### Finding the shear strain between [100] and [010] that gives LaAlO3 (Imma) a set minimum direct gap

At which shear strain between [100] and [010] would the minimum direct gap of LaAlO3 (Imma) come to 3.88 eV, within 0.01 eV? We answered this with PBEsol runs in VASP. Runs were possible only at 0, +1.12, +2.25 and +3.38 %.

The search began at +1.12 %, with a result of 3.84 eV.

Too low, with no direction known from one run: the next run was at 0 % and gave 3.78 eV.

Following a straight line through the previous two runs to about +1.9 %, we ran at the nearest setting, +2.25 %, and obtained 3.88 eV.

That result lay close enough to the target of 3.88 eV, so no further runs were made.

For reference, the table gives every run in the order it was made.

```
strain (%)  minimum direct gap (eV)
1.12                           3.84
0                              3.78
2.25                           3.88
```